Which of the crystals that contain niobium meets a set formation energy

Among 12 crystals that contain niobium, we look for a formation energy of -0.54 eV/atom within 0.10 eV/atom. Candidates are run one after another with WC in SIESTA 5.4.2.

The table below lists the mean nearest-neighbour distance for each candidate, as known from earlier calculations.

\begin{tabular}{lrr}
\hline
candidate & structure & mean nearest-neighbour distance (Å) \\
\hline
NbCuO3 & R-3c & 1.98 \\
Nb2Cd2O7 & Fd-3m & 2.05 \\
NbRe3 & Cmmm & 2.69 \\
Nb4GeC3 & P-43m & 2.15 \\
TaNbV2O10 & Amm2 & 1.78 \\
Ta2NbGe3 & P-3m1 & 2.61 \\
Sr4HfTiNb2O12 & I4/mmm & 2.15 \\
NbPt & CsCl type & 2.79 \\
Nb2AlC & R-3m & 2.35 \\
TiNb2MoN4 & P2/m & 2.18 \\
TaNb3P4 & C2 & 2.52 \\
NbCrSi & P-62m & 2.47 \\
\hline
\end{tabular}

For crystals that contain niobium, earlier results mostly pair a larger mean nearest-neighbour distance with a higher formation energy. Candidates are picked with this in mind.

Starting from NbCuO3, the calculated formation energy is -2.07 eV/atom. Since the result falls short, the next pick has a larger mean nearest-neighbour distance: NbCrSi at 2.47 Å, yielding -0.52 eV/atom. With this result, the crystal that was looked for is found after two runs.